Crystals that contain gallium: search for a set effective hole mass

Which of 9 crystals that contain gallium had an effective hole mass of 0.309 mₑ, to within 0.020 mₑ, was determined by calculating one candidate at a time with r2SCAN+D3(BJ) in VASP. Structural relaxation had been carried out earlier with a different method, PBE+D3(BJ). Earlier calculations had already given the minimum direct gap of every candidate. These values were as follows.

```
candidate	structure	minimum direct gap (eV)
GaIn3Se4	P3m1	0.73
Al2Ga5InTe8	P3m1	1.02
Ga4Tl4Se5S3	P3m1	0.37
Al2Ga5InSe8	P3m1	1.31
GaInS2	R3m	1.37
GaBAsN	P-6m2	0.89
Ga2TeSe	P3m1	0.72
Al2Ga5InS8	P3m1	1.84
Ca3Ga2Cl2O5	I4/mmm	4.08
```

The choice of candidates followed earlier results for crystals that contain gallium, in which a larger minimum direct gap mostly came with a larger effective hole mass.

1. First, Al2Ga5InS8 was calculated, giving 0.674 mₑ.
2. This was too high, so a crystal with a smaller minimum direct gap came next: GaBAsN, with 0.89 eV. It gave 0.208 mₑ.
3. A straight line through the last two results put the target at a minimum direct gap of about 1.10 eV. Of the remaining candidates, Al2Ga5InTe8 (1.02 eV) came nearest and gave 0.249 mₑ.
4. The result fell short of the target, and Al2Ga5InSe8, whose minimum direct gap was 1.31 eV, was chosen for its larger minimum direct gap. It gave 0.364 mₑ.

The search ended without a match. From the results so far and the rule that guided the search, the wanted crystal was expected to have a minimum direct gap between 1.02 eV and 1.31 eV, but none of the untried candidates fell in that range. The closest result was that of Al2Ga5InSe8, at 0.364 mₑ.